### Crystals that contain titanium: which one has the wanted elastic constant C33

We look for an elastic constant C33 of 358.00 GPa, within 10.00 GPa, among 11 crystals that contain titanium. One crystal is calculated at a time. The method is PET-OMat-S, and the program is UPET 0.3.1. The table below lists the mean nearest-neighbour distance of each candidate. These values come from earlier calculations.

```
candidate      structure  mean nearest-neighbour distance (Å)
TiAlNiCu            P4mm                               2.5396
TiCu2AgW            I4mm                               2.7080
TiAlWC            P6_3mc                               2.2795
TiWTe8              P422                               2.8514
TiAl2Pd3           P-3m1                               2.6843
BaTi2Sb2S         P4/mmm                               2.7098
TiMoHN               R3m                               2.0951
TiNbCo2           P4/mmm                               2.5571
TiVO4              I-4m2                               1.9416
TiAl2Ag            P-6m2                               2.7994
Hf4TiSi2GeO16      P-4m2                               1.7811
```

For crystals that contain titanium, earlier data link mean nearest-neighbour distance and elastic constant C33 in opposite directions. A larger mean nearest-neighbour distance mostly comes with a lower elastic constant C33. The search follows this link.

The first candidate is TiAl2Ag. Its elastic constant C33 comes out as 179.02 GPa. The result is below the target. The next candidate should have a smaller mean nearest-neighbour distance. That is TiAlWC, at 2.2795 Å, which gives 330.93 GPa. From a straight line through the last two results, the mean nearest-neighbour distance should be about 2.1869 Å. TiMoHN, with 2.0951 Å, is the nearest one left. It gives 384.45 GPa. The search ends here without a match. Based on the results so far and the rule that guided the search, the wanted crystal should have a mean nearest-neighbour distance between 2.0951 Å and 2.2795 Å. None of the untried candidates falls in that range. The closest result was that of TiMoHN, at 384.45 GPa.